Among 12 crystals of the CdI2 type, one with a density of states near the Fermi level of 0.49 states/eV per atom to within 0.03 states/eV per atom is sought. Each candidate in turn is calculated with r2SCAN in VASP.

For each candidate the volume per atom is already known from earlier work of this kind and appears in the table that follows.

| candidate | volume per atom (Å³) |
|---|---|
| Nb2C | 14.1 |
| MgAl2 | 17.9 |
| Co2Rh | 12.1 |
| Cr2C | 9.7 |
| Al2Ni | 13.4 |
| WMo2 | 15.7 |
| Al2Cd | 18.1 |
| Ti2O | 12.1 |
| MnCo2 | 10.1 |
| AgAu2 | 17.5 |
| Fe2Ni | 11.5 |
| Ag2O | 14.2 |

Previous results for crystals of the CdI2 type show volume per atom and density of states near the Fermi level mostly moving in opposite directions, those with a larger volume per atom having a lower density of states near the Fermi level. This guides the selection.

For Co2Rh, the first candidate, the calculated density of states near the Fermi level is 1.05 states/eV per atom. To bring the value down, a crystal with a larger volume per atom is needed. WMo2, with 15.7 Å³, gives 0.49 states/eV per atom. It is thus the crystal that was looked for.